We want the volume per atom of Zn3Ni3Au2 (P-4m2) to equal 12.945 Å³, within 0.004 Å³. The setting we vary is the strain along [001] under uniaxial stress. Each run is a PBEsol calculation in Quantum ESPRESSO 7.5. Only the following settings can be chosen for a run: -1.5, -0.75, 0, +0.75 and +1.5 %.

First we try -0.75 %. We obtain 12.968 Å³. The current value is too high. Here the physics helps, since stretching a crystal usually gives it more volume. The next setting is therefore -1.5 %. It gives 12.943 Å³.

This value lies within the tolerance. The search ends after two runs. Interpolating between our results gives a more precise estimate. The value 12.945 Å³ would be reached at roughly -1.440 %.